## Determination of the thickness of a film with (0001) faces at which AlN (P6_3/mmc) attains a specified minimum direct gap

At what thickness of a film with (0001) faces does the minimum direct gap of AlN (P6_3/mmc) reach 3.165 eV, within 0.030 eV? Calculations with LDA in VASP are used to answer this. The crystal structures had previously been relaxed with PBE. The available runs are limited to the settings 6.3, 10.4, 14.6 and 18.8 Å.

Starting at 14.6 Å, one obtains 3.268 eV. Since the result is too high and its trend with the setting is not yet known, a further run follows at 6.3 Å, with 3.797 eV. The change moved away from the target, and 18.8 Å, in the opposite direction, is tried next, giving 3.152 eV. This falls within the tolerance of the target, so the search ends.